The question considered here is which thickness of a film with (010) faces brings the band gap of MgSiN2 (Pna2_1) to 3.87 eV, to within 0.02 eV. It is answered by calculations in VASP with HSE06. Prior to these calculations, the crystal structures were relaxed with PBE. Runs were possible at 6.5, 9.7, 13 and 16.2 Å only, and the discussion below is confined to these settings.

The search begins at 9.7 Å, where the result is 4.14 eV. The result is too high. Since one run alone does not indicate the direction in which to proceed, a further calculation follows at 13 Å, which yields 4.21 eV. The last step moved the value in the wrong direction. The next calculation is therefore made on the other side, at 6.5 Å, and gives 3.86 eV. The result agrees with the target of 3.87 eV to within the tolerance, so no further runs are required.